Take 8 crystals that contain bismuth. We're looking for a shear modulus of 14.69 GPa, to within 0.80 GPa. We compute one candidate at a time, with PBEsol in the unnamed plane-wave code. Each candidate has a known formation energy from earlier calculations. They are listed below.

| candidate | structure | formation energy (eV/atom) |
|---|---|---|
| In4BiAs3 | P-43m | -0.100 |
| ThBi | NiAs type | -0.499 |
| InBi | zinc blende | 0.054 |
| ThBi | CsCl type | -0.594 |
| In4Bi3As | P-43m | 0.019 |
| PtBi | NiAs type | -0.264 |
| Cd2BiSbO6 | R3 | -1.274 |
| CdBiO3 | R3 | -1.062 |

In crystals that contain bismuth, earlier results link the two the other way round. A higher formation energy mostly means a lower shear modulus. We let that steer the choice.

First candidate: CdBiO3. Result: 35.29 GPa. The value is too high, so we move to a higher formation energy. We take InBi (0.054 eV/atom) and get 14.39 GPa. This crystal fits. The search ends here.